At which biaxial strain in the (0001) plane does the density of Ga3InTe4 (P3m1) reach 5.50 g/cm³, within 0.01 g/cm³? Calculations with PBE+D3(BJ) in GPAW 26.7.0 answer this. For this question the available settings are 0, +1, +2 and +3 %. No other values can be computed.

The first run, at +2 %, gives 5.46 g/cm³.

Here the value is too low, and stretching a crystal usually lowers its density. This points to 0 % as the next setting, which yields 5.58 g/cm³.

Drawing a straight line through the two latest points puts the target at roughly +1.3 %. At +1 %, the nearest available setting, the result is 5.51 g/cm³.

This is within the tolerance of the target, so the search ends after three runs.

The table below lists every run described above, in the order in which it was made.

```
strain (%)  density (g/cm³)
2                      5.46
0                      5.58
1                      5.51
```